Fermi velocity among crystals of space group P4/mmm

Among 10 crystals of space group P4/mmm, one is sought whose Fermi velocity equals 5.464 ×10⁵ m/s, to within 0.200 ×10⁵ m/s. Candidates are calculated one after another with RPBE, using Quantum ESPRESSO 7.5.

For each candidate the mean nearest-neighbour distance is known from prior calculations, as set out below.

```
candidate  mean nearest-neighbour distance (Å)
Al2RhRu                                 2.6117
HfTiN2                                  2.2156
TaCu2Ru                                 2.6276
Al2CuRh                                 2.6133
TaCo2Ru                                 2.6518
TaNi2Ru                                 2.6396
ZrHfN2                                  2.2938
ZrMoN2                                  2.2390
HfGeN2                                  2.2922
Al2RhIr                                 2.6194
```

Among crystals of space group P4/mmm, previous calculations indicate that a larger mean nearest-neighbour distance generally accompanies a lower Fermi velocity. The search is directed accordingly.

1. The initial candidate, HfGeN2, gives a value of 6.884 ×10⁵ m/s.
2. Because this value is above the target, the next calculation concerns ZrHfN2, whose mean nearest-neighbour distance is larger, at 2.2938 Å. It returns 9.624 ×10⁵ m/s.
3. The result for ZrHfN2 moved away from the target, contrary to the rule of thumb, which shows that the mean nearest-neighbour distance does not determine the outcome alone. The search continues nonetheless. Since the value exceeds the target, the search turns to a crystal with a larger mean nearest-neighbour distance, namely TaCo2Ru (2.6518 Å). The result is 3.099 ×10⁵ m/s.
4. Because this value is below the target, the next calculation concerns Al2RhRu, whose mean nearest-neighbour distance is smaller, at 2.6117 Å. It returns 5.562 ×10⁵ m/s.

With this value the search is complete, as this crystal meets the requirement.